**Debye temperature among crystals that contain germanium**

For 13 crystals that contain germanium, the Debye temperature is calculated successively with SevenNet-0+D3(BJ) in SevenNet until one is found with a value of 578 K, within 20 K. The table below lists the mean nearest-neighbour distance of every candidate, taken from earlier calculations.

| candidate | structure | mean nearest-neighbour distance (Å) |
|---|---|---|
| GeSnO4 | Pmmm | 1.962 |
| BaSr2MgGe2O8 | P-3m1 | 1.943 |
| Si6GeSnO16 | C2/m | 1.797 |
| HfGeO4 | Cmmm | 1.940 |
| Hf2SiGeO8 | Imm2 | 1.870 |
| La2SiGeO7 | Cm | 1.818 |
| HfGeO4 | Pc | 1.876 |
| Li4Si3GeO10 | P1 | 1.702 |
| Ga4GeSb2Te | Fmm2 | 2.544 |
| YScSiGeO7 | P1 | 1.774 |
| K2GePbO4 | C2 | 2.083 |
| Ga4GeSb2Te | Cm | 2.557 |
| ZrHfGe2O8 | C222 | 1.943 |

Prior results for crystals that contain germanium suggest that the Debye temperature is mostly lower where the mean nearest-neighbour distance is larger, and the search makes use of this relation. Starting with HfGeO4 (Cmmm), the calculated Debye temperature amounts to 550 K. This result is too low, so a crystal with a smaller mean nearest-neighbour distance is taken next: HfGeO4 (Pc), whose mean nearest-neighbour distance is 1.876 Å. It gives 480 K. For HfGeO4 (Pc), the result moved away from the target in spite of the rule of thumb. Evidently the mean nearest-neighbour distance is not all that matters, and further candidates are considered. Since the value falls short of the target, the search turns to a crystal with a smaller mean nearest-neighbour distance, namely YScSiGeO7 (1.774 Å). The result is 496 K. Because this value is below the target, the next calculation concerns Li4Si3GeO10, whose mean nearest-neighbour distance is smaller, at 1.702 Å. It returns 569 K. This crystal is therefore the one sought, and the search concludes.